### Which shear strain between [001] and [110] gives AlN (rock salt) the wanted band gap

At what shear strain between [001] and [110] does the band gap of AlN (rock salt) come to 5.6 eV within 0.1 eV? I determined this with G0W0@PBE calculations in ABINIT. The crystal structures were relaxed beforehand with PBEsol, not with the method used here. The available runs cover 0, +1.2, +2.4 and +3.6 % and nothing in between.

At 0 % the result is 6.1 eV. My first run used a setting at one end of the available range, and the value came out too high. That left only the settings on one side. I ran +2.4 % next, and it gave 5.8 eV. Drawing a straight line through the last two results puts the target at about +4.0 %. At +3.6 %, the nearest setting I can use, the result is 5.6 eV. That is within the tolerance, so I ended the search here after three runs.